This section looks for a shear modulus of 12 GPa, within 1 GPa, among 10 crystals of three elements. We compute the shear modulus of each candidate separately, with revPBE+D3(BJ) in CP2K 2026.2.

The following table lists the formation energy of the candidates. All values come from earlier calculations.

```
candidate                   formation energy (eV/atom)
TlPbBr3 (cubic perovskite)                      -1.083
CsPbBr3 (cubic perovskite)                      -1.540
KPbBr3 (cubic perovskite)                       -1.422
Cd5TeSe4 (I-4m2)                                -0.457
In2SbP (R3m)                                    -0.043
Al3As2P (P3m1)                                  -0.437
AgTeSe2 (I4/mmm)                                -0.025
RbPbBr3 (cubic perovskite)                      -1.479
Al2AsP (R3m)                                    -0.453
Cd4Te3Se (P-43m)                                -0.343
```

In earlier results for crystals of three elements, the formation energy and the shear modulus mostly rise together. A higher formation energy thus points to a higher shear modulus. This guides the choice.

For In2SbP, the first candidate, the shear modulus is 23 GPa. Too high. The next candidate should have a lower formation energy. Cd5TeSe4, at -0.457 eV/atom, gives 12 GPa. This is the crystal that was looked for. The search took two runs.